Let's find a crystal among 10 crystals of four elements whose formation energy is −3.040 eV/atom, within 0.100 eV/atom. We run SIESTA 5.4.2 with PBEsol on one candidate at a time.

We start from what earlier calculations tell us about the mean nearest-neighbour distance of each candidate:

```json
[
  {"candidate": "BaHfCCl", "structure": "R3m", "mean nearest-neighbour distance (Å)": 2.51},
  {"candidate": "Ti2V2Si3Ge", "structure": "Pm", "mean nearest-neighbour distance (Å)": 2.45},
  {"candidate": "Li4AlAu2Pb", "structure": "R3m", "mean nearest-neighbour distance (Å)": 2.67},
  {"candidate": "BaCaZr2O6", "structure": "P4/mmm", "mean nearest-neighbour distance (Å)": 2.23},
  {"candidate": "BaZr2PbO6", "structure": "P4/mmm", "mean nearest-neighbour distance (Å)": 2.25},
  {"candidate": "AlInAsP", "structure": "R3m", "mean nearest-neighbour distance (Å)": 2.48},
  {"candidate": "BaCaHf2O6", "structure": "P4/mmm", "mean nearest-neighbour distance (Å)": 2.21},
  {"candidate": "Ba2NiWO6", "structure": "Fm-3m", "mean nearest-neighbour distance (Å)": 2.13},
  {"candidate": "La2MgHfO6", "structure": "R-3", "mean nearest-neighbour distance (Å)": 2.12},
  {"candidate": "Ta3Nb3S4O4", "structure": "Pm", "mean nearest-neighbour distance (Å)": 2.23}
]
```

Earlier results give a useful rule for crystals of four elements: where the mean nearest-neighbour distance is larger, the formation energy is mostly higher as well. We let this guide the choice.

The first candidate is Ti2V2Si3Ge, which gives −0.574 eV/atom. The result exceeds the target. The next choice, La2MgHfO6, has a smaller mean nearest-neighbour distance of 2.12 Å and gives −3.511 eV/atom. With the value below the target, BaCaHf2O6 is tried next for its larger mean nearest-neighbour distance of 2.21 Å. The result is −3.525 eV/atom. That went the wrong way: BaCaHf2O6 took us away from the target. The mean nearest-neighbour distance is only a rough guide. As the result falls short of the target, BaZr2PbO6, with a larger mean nearest-neighbour distance of 2.25 Å, is calculated next and gives −3.057 eV/atom. That matches the target of −3.040 eV/atom, and we can stop after four runs.